# A crystal with a specified density of states at the Fermi level from among crystals of three elements

Calculations with GPAW at the LDA level were carried out candidate by candidate to find which of 8 crystals of three elements has a density of states at the Fermi level of 0.355 states/eV per atom within 0.020 states/eV per atom. The geometries were taken from earlier relaxations performed with rev-vdW-DF2. The following table lists the mean atomic mass, already known, for each of the candidates.

| candidate | structure | mean atomic mass (u) |
|---|---|---|
| CdGeSe2 | I4/mcm | 85.75 |
| WBiI | P-6m2 | 173.24 |
| CdGeS2 | I4/mcm | 62.29 |
| ZnCdO2 | P4/mmm | 52.45 |
| GeSnTe2 | Pmn2_1 | 111.63 |
| VTeSe | P-3m1 | 85.84 |
| CdGeTe2 | I4/mcm | 110.06 |
| WPI | P-6m2 | 113.90 |

Since earlier results for crystals of three elements show that a higher mean atomic mass mostly goes with a higher density of states at the Fermi level, the candidates are chosen with this in mind. For the first candidate, CdGeTe2, the calculation gives 0.415 states/eV per atom. The value lies above the target, and the next candidate, VTeSe, has a lower mean atomic mass of 85.84 u. It yields 0.348 states/eV per atom. As this value agrees with 0.355 states/eV per atom within the tolerance, this is the crystal sought, and the search ends here.